Question: at which biaxial strain in the (10-10) plane does the density of FeNi2O3 (P-3m1) reach 6.79 g/cm³, within 0.01 g/cm³? Calculations with PBEsol in VASP 6.6.1 are used to answer it. Only the following settings can be checked: -0.8, 0, +0.8 and +1.6 %.

A first calculation at 0 % returns 6.76 g/cm³.

Current result: too low. It is known that stretching a crystal usually lowers its density. That points to -0.8 %, which gives 6.79 g/cm³.

The result meets the target (6.79 g/cm³) within tolerance. Search complete.